## Tuning the mean nearest-neighbour distance of BaSrZr2O6 (Fm-3m) by biaxial strain in the (111) plane

For BaSrZr2O6 (Fm-3m), the aim is a mean nearest-neighbour distance of 2.259 Å within 0.001 Å, reached by varying the biaxial strain in the (111) plane. The runs use PBEsol in VASP 6.6.1. Calculations are available only at the settings -0.8, 0, +0.8 and +1.6 %.

The first run, at 0 %, gives 2.254 Å. The value obtained so far is too low. Since stretching a crystal usually moves its atoms apart, the next run uses +1.6 %, which gives 2.263 Å. The last two runs, joined by a straight line, point to roughly +0.89 %. At +0.8 %, the closest setting that can be used, the result is 2.258 Å. The target of 2.259 Å is thereby met within the tolerance, and the search ends after three runs.

The table below collects the runs described above in chronological order.

| strain (%) | mean nearest-neighbour distance (Å) |
|---|---|
| 0 | 2.254 |
| 1.6 | 2.263 |
| 0.8 | 2.258 |